The thickness of a hydrogen-capped film with (110) faces at which C (diamond) reaches a chosen minimum direct gap

This section determines the thickness of a hydrogen-capped film with (110) faces for which C (diamond) attains a minimum direct gap of 7.942 eV, to within 0.050 eV, using SCC-DFTB+LJ calculations in DFTB+. Only the settings 3.8, 5, 6.3 and 7.5 Å are available for the runs.

The search begins at 7.5 Å, where the result is 7.458 eV. With the first run at an extreme setting and its value too low, all remaining choices lay on one side. Of these, 6.3 Å was taken next. Its result was 7.664 eV. The direction of the last step was right, but its size was not sufficient. At 5 Å, further along, the calculation gives 7.948 eV. This result lies close enough to the target, so no further runs are needed.